**Minimum direct gap of Mg4ZnSnO6 (P2/m) and the pressure required for a given value**

The task is to find the pressure at which Mg4ZnSnO6 (P2/m) has a minimum direct gap of 1.22 eV, to within 0.01 eV. The answer is sought through PBEsol calculations in VASP 6.6.1. Results can be obtained at 0, 2, 4 and 6 GPa and at no other setting.

The initial run is made at 0 GPa and gives 1.33 eV.

At the extreme setting used first, the value was too high. This leaves only the settings on one side to be tried. The run at 2 GPa gives 1.28 eV.

A linear estimate from the last two results places the target near 4.4 GPa. The closest setting that can be used is 4 GPa, which yields 1.22 eV.

This falls within the tolerance of the target, so the search ends.